The aim is to find the biaxial strain in the (111) plane at which the density of CdTe (zinc blende) reaches 5.705 g/cm³, within 0.009 g/cm³. Calculations with PBEsol in SIESTA are used. Only the settings 0, +1, +2 and +3 % are accessible to the calculations.

The first run, at 0 %, gives 5.886 g/cm³. The result so far is too high. The search continues on the side indicated by the fact that stretching a crystal usually lowers its density, with +2 % giving 5.769 g/cm³.

By linear estimate from the last two runs, the target lies at about +3.1 %. The run at +3 %, the nearest setting available, gives 5.710 g/cm³. With the target of 5.705 g/cm³ met within tolerance, no further run is needed. The search took three runs.